To find which of 10 zinc vacancies has a defect formation energy of 6.345 eV within 0.200 eV, candidates are calculated one at a time with LDA in VASP. For each candidate, the outward shift of the neighbours is already known from earlier calculations:

<table>
<tr><th>candidate</th><th>crystal structure</th><th>defect</th><th>mean outward shift of neighbours (Å)</th></tr>
<tr><td>Zn5CdTe3S3</td><td>P3m1</td><td>Zn vacancy (site 5 of 5), cell of 35 atoms</td><td>0.15</td></tr>
<tr><td>Zn2Al3GaO8</td><td>Cm</td><td>Zn vacancy (site 2 of 2), cell of 27 atoms</td><td>0.09</td></tr>
<tr><td>Zn2BeS3</td><td>P3m1</td><td>Zn vacancy (site 1 of 2), cell of 23 atoms</td><td>-0.13</td></tr>
<tr><td>Zr2Zn</td><td>I4/mmm</td><td>Zn vacancy, cell of 26 atoms</td><td>0.01</td></tr>
<tr><td>Mg3Zn2CdO6</td><td>P3m1</td><td>Zn vacancy (site 1 of 2), cell of 35 atoms</td><td>0.32</td></tr>
<tr><td>Mg3Zn5O8</td><td>Amm2</td><td>Zn vacancy (site 3 of 3), cell of 31 atoms</td><td>0.19</td></tr>
<tr><td>Mg2ZnO3</td><td>P-3m1</td><td>Zn vacancy, cell of 47 atoms</td><td>0.09</td></tr>
<tr><td>MgZnO2</td><td>P3m1</td><td>Zn vacancy, +1.5% biaxial strain in the (0001) plane, cell of 35 atoms</td><td>0.28</td></tr>
<tr><td>ZnIn2S4</td><td>–</td><td>Zn vacancy, sheet, cell of 27 atoms</td><td>0.06</td></tr>
<tr><td>MgZnSn2O6</td><td>R3</td><td>Zn vacancy, cell of 39 atoms</td><td>0.12</td></tr>
</table>

Earlier results for zinc vacancies show that those with a larger outward shift of the neighbours mostly have a higher defect formation energy. This guides the choice of the next candidate.

The first candidate is the Zn vacancy in Zn2BeS3, with a defect formation energy of 3.811 eV. The value falls short of the target. Next is the Zn vacancy in ZnIn2S4, which has a larger outward shift of the neighbours (0.06 Å), and it gives 4.160 eV. The result is below the target. The next candidate, the Zn vacancy in Mg3Zn5O8, has a larger outward shift of the neighbours of 0.19 Å and gives 6.217 eV. With this result the target is met, and the search among the crystals is complete.